Which of 14 crystals that contain gallium has an effective hole mass of 1.41 mₑ, within 0.05 mₑ? The effective hole mass was calculated for one candidate at a time with r2SCAN+D3(BJ)-ATM in the unnamed plane-wave code.

The following table lists the band gap of each candidate, taken from earlier calculations.

| candidate | structure | band gap (eV) |
|---|---|---|
| Sc3Al3Ga3In2BN12 | P3 | 2.116 |
| LiGaSe2 | I-42d | 2.762 |
| Ga5SbAs4 | Imm2 | 0.598 |
| Al2GaIn2As5 | R3m | 0.680 |
| GaIn4P5 | R3m | 0.917 |
| Ga4Cu2P2Se3S | C2 | 0.676 |
| GaSe | P6_3mc | 1.490 |
| Al2Ga4As3P3 | P1 | 1.713 |
| GaInF6 | R-3 | 5.554 |
| GaAlSb2 | P3m1 | 0.560 |
| Sc3GaO6 | R3 | 4.884 |
| Ga2Cu2Se3S | C2 | 0.792 |
| Al5GaIn2As8 | I-4m2 | 1.430 |
| LuGaO3 | R-3c | 4.713 |

The selection is guided by earlier results for crystals that contain gallium: in these, a larger band gap mostly goes with a larger effective hole mass. The first candidate is Al2Ga4As3P3, whose effective hole mass comes out as 0.23 mₑ. The value lies below the target. LuGaO3, whose band gap is larger at 4.713 eV, is therefore calculated next and gives 1.44 mₑ. The result falls within the tolerance, so this crystal is the one that was looked for, and the search ends after two runs.